A target density among crystals of space group R-3m

Which of these 13 crystals of space group R-3m has a density of 2.8 g/cm³, within 0.3 g/cm³? We calculate the density one candidate at a time with r2SCAN in VASP. Here is the mean atomic mass of every candidate, which we know beforehand.

| candidate | mean atomic mass (u) |
|---|---|
| CoPd | 82.68 |
| Sc2Si | 39.33 |
| MnS | 43.50 |
| SrCaTe2 | 95.72 |
| TaCuN2 | 68.13 |
| KLiF2 | 21.01 |
| MoS2 | 53.36 |
| MnO | 35.47 |
| AuSi | 112.53 |
| Y2AsN | 66.69 |
| SnO2 | 50.24 |
| KTaO3 | 53.61 |
| GePbSe2 | 109.44 |

For crystals of space group R-3m, earlier results point to a pattern: when the mean atomic mass is higher, the density is mostly higher as well. We choose candidates with that in mind. The first calculation, for KTaO3, gives a density of 7.0 g/cm³. Too high. We move to a lower mean atomic mass and take MnO, with 35.47 u, which gives 6.2 g/cm³. Above the target, so a lower mean atomic mass is next: KLiF2 with 21.01 u. Result: 2.7 g/cm³. That matches the target 2.8 g/cm³ within the tolerance, so this is the crystal we wanted.